Here is the search for a transverse speed of sound of 3.0 km/s, within 0.1 km/s, among 10 crystals of space group R3 that contain oxygen. Each candidate was calculated in turn with MACE-MPA-0+D3(BJ) in MACE. From calculations done before, the mean nearest-neighbour distance of each candidate is as follows:

```
candidate  mean nearest-neighbour distance (Å)
TiPbBi2O6                               2.1076
LuAl2GaO6                               1.9178
Li2TaPO6                                1.8136
Mg2TiGeO6                               1.9067
Mg2SiSnO6                               1.8903
NaLiTa2O6                               1.9883
YSc2InO6                                2.1197
HfCd2GeO6                               1.9948
Lu3YO6                                  2.1777
MgZnGe2O6                               1.9092
```

Among crystals of space group R3 that contain oxygen, a larger mean nearest-neighbour distance has mostly gone with a lower transverse speed of sound in earlier results. That steered which candidate I picked next.

Mg2SiSnO6 came first and gave 4.4 km/s. The value was above the target. Going to a larger mean nearest-neighbour distance meant YSc2InO6, at 2.1197 Å, which gave 3.7 km/s. With the result too high, Lu3YO6 came next because of its larger mean nearest-neighbour distance (2.1777 Å). It gave 3.0 km/s. This one fits, and the search ended after three runs.